Crystals that contain sulfur: screening by longitudinal speed of sound

This entry searches 10 crystals that contain sulfur for a longitudinal speed of sound of 2.8 km/s within 0.1 km/s. Each candidate is calculated in turn with PET-OMat-S in UPET. Known values of mean atomic mass for all candidates:

| candidate | mean atomic mass (u) |
|---|---|
| Mg3Hg3SeS5 (P3m1) | 76.2 |
| Be4CdSe4S (Imm2) | 49.6 |
| Rb2Pt3Se2S2 (Cmmm) | 108.7 |
| Zn3Cd2Te2S3 (R3m) | 77.2 |
| AgGaS2 (I-42d) | 60.4 |
| Ca2NbAlS6 (R3) | 39.2 |
| Cd5PbS6 (C2/m) | 80.1 |
| Pb6SeS5 (C2/m) | 123.5 |
| Zn4CdSe3S2 (R3m) | 67.5 |
| KTaSO2 (P4mm) | 56.8 |

Among crystals that contain sulfur, a higher mean atomic mass has mostly gone with a lower longitudinal speed of sound in earlier results. The choice of the next candidate relies on this, within crystals that contain sulfur only.

Starting with AgGaS2, the calculated longitudinal speed of sound is 4.4 km/s. The result exceeds the target. Next is Rb2Pt3Se2S2, whose mean atomic mass is higher at 108.7 u, and it gives 2.1 km/s. The next candidate, Cd5PbS6, has a lower mean atomic mass of 80.1 u and gives 4.1 km/s. No untried candidate has a mean atomic mass between 80.1 u and 108.7 u, the interval indicated by the search rule and the results obtained. The search stopped after three runs. Closest value: 2.1 km/s, for Rb2Pt3Se2S2.